**Tuning the biaxial strain in the (0001) plane to reach a chosen Fermi velocity for ScVC2 (R-3m)**

Using LDA in VASP, we searched for the biaxial strain in the (0001) plane at which the Fermi velocity of ScVC2 (R-3m) equalled 4.110 ×10⁵ m/s within 0.007 ×10⁵ m/s. The available settings were -0.75, 0, +0.75 and +1.5 %, and no calculations were made between or beyond them.

We began at 0 % and obtained 4.010 ×10⁵ m/s. The value was too low. Since one run could not tell us the direction, we tried -0.75 % next and obtained 4.107 ×10⁵ m/s. The result was close enough to 4.110 ×10⁵ m/s, within the tolerance, and the search stopped here.